We want to find the biaxial strain in the (110) plane at which Ba2TiNbO6 (P4/mmm) has a density of 6.54 g/cm³, to within 0.02 g/cm³. The calculations are done with PBEsol in VASP 6.6.1. Keep in mind that calculations are possible at -2, -1, 0, +1 and +2 % and at no other settings.

The first run, at 0 %, gives 6.46 g/cm³.

Known from physics: stretching a crystal usually lowers its density. With the current value too low, the search moves to -1 % and obtains 6.54 g/cm³. With this, the target of 6.54 g/cm³ is met within the tolerance, and the search stops.